## Searching crystals that contain indium for a target band gap

Among 8 crystals that contain indium, I look for a band gap of 1.042 eV within 0.040 eV. Each candidate is calculated in turn with LDA in VASP. The structures used here had been relaxed beforehand with PBEsol, a different method.

For guidance, the table below gives the known mean atomic mass of each candidate.

| candidate | structure | mean atomic mass (u) |
|---|---|---|
| GaIn3P4 | R3m | 67 |
| Al2In5As6P | Imm2 | 79 |
| Mn6In2CN | P4/mmm | 59 |
| Ga2In6Te6SeS | P1 | 107 |
| ScInN2 | R-3m | 47 |
| In2NiAg | C2/m | 99 |
| Sc2InN3 | Immm | 41 |
| YInMoSiS8 | I-4m2 | 49 |

Among crystals that contain indium, a higher mean atomic mass has mostly gone with a smaller band gap in earlier results, and I rely on this to choose among the candidates. A first calculation for YInMoSiS8 yields 0.000 eV. Since the value is too low, the next candidate should have a lower mean atomic mass. I take Sc2InN3 (41 u), which yields 1.019 eV. This crystal matches the target of 1.042 eV within the tolerance, so it is the one I was looking for. The search took two runs.